# Search over biaxial strain in the (001) plane for a target volume per atom of ZrCrN2 (P4/mmm)

I wanted to find the biaxial strain in the (001) plane at which the volume per atom of ZrCrN2 (P4/mmm) reaches 11.24 Å³, within 0.03 Å³, using PBE calculations in VASP. The available settings are limited to 0, +0.75, +1.5 and +2.25 %, and I have no runs at any other value.

At 0 %, the first result was 10.90 Å³. The last value was too low. Because stretching a crystal usually gives it more volume, I chose +0.75 % for the next run, and it gave 11.03 Å³. The linear estimate from the two latest runs is +1.96 %. Taking the nearest setting, +2.25 %, I obtained 11.30 Å³. With the target between +0.75 % and +2.25 %, the next run was at +1.5 %. The result was 11.16 Å³. This search stops without a setting that meets the tolerance. The target of 11.24 Å³ falls between the results of the adjacent settings +1.5 % and +2.25 %, and neither is close enough. The best available is +2.25 %, which gave 11.30 Å³. A linear estimate between them places the target at about +1.93 %.